I want to find the strain along [010] under uniaxial stress at which SrSn2PbO6 (Amm2) has a density of 7.376 g/cm³, within 0.009 g/cm³. For this, I run MACE-MPA-0 calculations in MACE 0.3.16. I can run the calculations only at the following settings: -1.5, 0, +1.5 and +3 %.

The first run, at 0 %, gives 7.492 g/cm³. The result so far is too high. Since stretching a crystal usually lowers its density, I move to +3 %, which gives 7.372 g/cm³.

With this the target is met, and I close the search after two runs. Interpolated between the runs, the value of exactly 7.376 g/cm³ lies at about +2.90 %.